**Search for the biaxial strain in the (001) plane that sets the band gap of Sr2HfTiO6 (Amm2)**

Using PBEsol in VASP 6.6.1, runs at several settings of the biaxial strain in the (001) plane are made until the band gap of Sr2HfTiO6 (Amm2) lies within 0.009 eV of 2.798 eV. The available settings are limited to -2.4, -1.6, -0.8 and 0 %.

A first calculation at −1.6 % gives 2.730 eV.

The value is below the target. Since a single run gives no direction, a second run follows at −2.4 %, with 2.792 eV.

The target value 2.798 eV is reached within the tolerance, which ends the search.